We look among 15 crystals that contain manganese for one whose Fermi velocity is 3.681 ×10⁵ m/s, to within 0.100 ×10⁵ m/s. Each candidate is calculated separately with revPBE in SIESTA. All structures were first relaxed with PBEsol. The calculations here then started from them. For each candidate we already have the mean atomic mass:

| candidate | structure | mean atomic mass (u) |
|---|---|---|
| MnPt | CsCl type | 125 |
| Mn2PdPt | Pmmm | 103 |
| MnNiPdGe | F-43m | 73 |
| MnNiRhSn | F-43m | 84 |
| MnCoNiGe | F-43m | 61 |
| MnCdTe2 | P-3m1 | 106 |
| MnWC2 | Amm2 | 66 |
| MnFe3 | P4/mmm | 56 |
| MnFeNiPt | Pmmm | 91 |
| MnIrSb | half-Heusler | 123 |
| MnWB2 | Amm2 | 65 |
| MnCoNiPd | Pmm2 | 70 |
| MnNi2Sn | Heusler | 73 |
| MnNiRhGe | F-43m | 72 |
| MnPd | CsCl type | 81 |

Earlier results for crystals that contain manganese show that those with a higher mean atomic mass mostly have a higher Fermi velocity. That guides the choice here.

The first run, for MnIrSb, gives 4.318 ×10⁵ m/s.

Since that is too high, we pick a crystal with a lower mean atomic mass, namely MnCdTe2 at 106 u. It gives 3.740 ×10⁵ m/s.

This is the crystal that was sought, with a value matching 3.681 ×10⁵ m/s.